We search 12 crystals of three elements for one with a minimum direct gap of 1.01 eV to within 0.10 eV, computing each candidate in turn with HSE06 in the unnamed plane-wave code.

The table lists the volume per atom for every candidate, taken from previous calculations.

| candidate | structure | volume per atom (Å³) |
|---|---|---|
| SrZrO3 | Imma | 13.83 |
| MgMoO4 | I4_1/a | 10.98 |
| BaSnO3 | cubic perovskite | 14.00 |
| LaBiO4 | C2/c | 14.71 |
| MgCdSe2 | P-3m1 | 21.92 |
| MgCN2 | P6_3/mmc | 10.90 |
| YCuO2 | P6_3/mmc | 15.33 |
| MgCdS2 | P-3m1 | 19.11 |
| AgBSe2 | I-42d | 19.07 |
| LaTaO4 | Pbca | 13.83 |
| AlIn3N4 | P-43m | 14.02 |
| ZnHgSe2 | Pna2_1 | 26.09 |

For crystals of three elements, a smaller minimum direct gap has mostly been found together with a larger volume per atom, and the selection relies on this.

Starting with YCuO2, we obtain a minimum direct gap of 4.07 eV.

Too high: the next candidate needs a larger volume per atom. ZnHgSe2, at 26.09 Å³, yields 1.01 eV.

The target is reached by ZnHgSe2 at 1.01 eV, after two runs.